# The pressure at which AgInTe2 (I-42d) attains a chosen volume per atom

We next determine the pressure that gives AgInTe2 (I-42d) a volume per atom of 33.379 Å³, within 0.100 Å³, through a series of HSE06 calculations in VASP 6.6.1. Runs are available at 0, 1, 2, 3 and 4 GPa and at no other settings.

The first run, at 0 GPa, gives 34.198 Å³.

The value so far is too high. Since pressure lowers the volume per atom, the next run moved to 2 GPa, which gave 32.677 Å³.

Following a straight line through the two most recent runs, we expect the target around 1.1 GPa. At 1 GPa, the nearest available setting, we obtain 33.389 Å³.

This meets the target of 33.379 Å³ within the tolerance, which concludes the search.